The aim is to identify, among 11 crystals of four elements, one with a band gap of 1.76 eV within 0.10 eV. The candidates are calculated one after the other with PBE0@PBE in GPAW. All calculations were performed on structures that had been relaxed with PBE+D3(BJ) beforehand.

The table below lists the known mean atomic mass of each candidate.

```
candidate   structure  mean atomic mass (u)
AlGaB2N4        P-6m2                  21.8
Li2H2SeO           Pm                  18.5
Al4TeSe2S        P31m                  53.2
W3MoTe4Se4       Pmm2                 122.8
Mo2TeSeS2        P3m1                  77.1
GaInSeS            Pm                  73.9
ZrPbBr2O2        P4mm                  81.7
LiPNF             R3m                  17.7
Sb2AsPO8           Pm                  39.8
Hf2SnSe3S3         Cm                  89.9
HfSnSe2S2        P3m1                  86.5
```

In earlier results for crystals of four elements, the band gap mostly falls as the mean atomic mass rises, a higher mean atomic mass going with a smaller band gap. This trend guides the selection. The search begins with HfSnSe2S2, and its band gap is found to be 2.03 eV. A crystal with a higher mean atomic mass is needed because the last value is too high. The choice falls on Hf2SnSe3S3 (mean atomic mass 89.9 u), which gives 1.71 eV. Since this value lies within the tolerance, the crystal is identified as the one that was sought, two runs having been made in all.